At which strain along [100] under uniaxial stress does AgMo (Cmmm) attain a mean nearest-neighbour distance of 2.6374 Å, within 0.0005 Å? PBEsol calculations in VASP address this. We considered exclusively the values -3, -1.5, 0, +1.5 and +3 %.

Initially, at 0 %, the value is 2.6313 Å. The value so far is too low. Since stretching a crystal usually moves its atoms apart, the next run uses +1.5 % and gives 2.6344 Å. Following a straight line through the latest pair of runs points to roughly +3.0 %. The calculation at +3 % returns 2.6371 Å. Agreement with the target of 2.6374 Å is within the tolerance, which concludes the search after three runs.